# Finding the pressure that gives AlAgTe2 (I-42d) the right minimum direct gap

The aim here is to find the pressure at which the minimum direct gap of AlAgTe2 (I-42d) reaches 1.179 eV, within 0.020 eV. Calculations with LDA in GPAW 26.7.0 provide the answer. These calculations started from structures already relaxed with HSE06. Runs are available at 0, 1.5, 3 and 4.5 GPa and at no other settings.

Starting at 0 GPa, the calculation returns 0.971 eV.
The search began at the edge of the range, where the result turned out too low. That narrowed the options to settings on one side only, and the following run, with 1.5 GPa, gives 1.085 eV.
Fitting a straight line to the last two points puts the target near 2.7 GPa. At 3 GPa, the nearest setting available, the result is 1.190 eV.
That is within the tolerance, so the search ends there, after three runs.